Matching a required surface energy across films with (11-20) faces

To determine which of 8 films with (11-20) faces has a surface energy of 1.2 J/m² (tolerance 0.1 J/m²), successive HSE06 calculations were performed in the unnamed plane-wave code, one candidate at a time.

Prior calculations have established the mean nearest-neighbour distance of all the candidates, and we summarise them as follows.

| candidate | crystal structure | film | mean nearest-neighbour distance (Å) |
|---|---|---|---|
| Al2Ga3SbP4(11-20) | R3m | 7.9 Å | 2.367 |
| MgTe(11-20) | NiAs type | 6.3 Å | 2.796 |
| In2S3(11-20) | R-3c | 6.6 Å | 2.491 |
| ZrZnN2(11-20) | P3m1 | 4.9 Å | 1.941 |
| ZnInAsSe(11-20) | R3m | 12.5 Å | 2.493 |
| CaSnO3(11-20) | R-3 | 11.0 Å | 2.073 |
| ZnAl4As4Se(11-20) | R3m | 6.0 Å | 2.416 |
| Zn2Cd3Te3S2(11-20) | R3m | 8.5 Å | 2.538 |

For films with (11-20) faces, previous calculations indicate that those with a larger mean nearest-neighbour distance mostly have a lower surface energy, and the next candidate was chosen on this basis.

The initial candidate was Al2Ga3SbP4(11-20), whose surface energy came out at 0.7 J/m².

The result lies below the target. The next candidate, CaSnO3(11-20), has a smaller mean nearest-neighbour distance (2.073 Å) and gave 1.2 J/m².

As the value lies within the tolerance, this is the crystal sought, found after two runs.